At which share of Se replaced by S would the band gap of GeSe2 (I-42d) come to 2.8 eV, within 0.1 eV? This was determined by r2SCAN+D3(BJ) calculations in VASP. Structural relaxation had been done earlier with PBEsol, and those structures were used as input. The set of settings at which runs could be made was restricted to 0, 25, 50, 75 and 100 %.

The first run, at 25 %, gave 1.8 eV. The value was below the target. Since one run gave no direction, a second run followed at 50 %, giving 2.0 eV. The change was in the right direction but too small. A run further on, at 75 %, gave 2.4 eV. Following a straight line through the last two points, the target was expected at about 100 %. The next run, at 100 %, gave 2.8 eV. With the result within the tolerance around the target of 2.8 eV, the search was complete after four runs.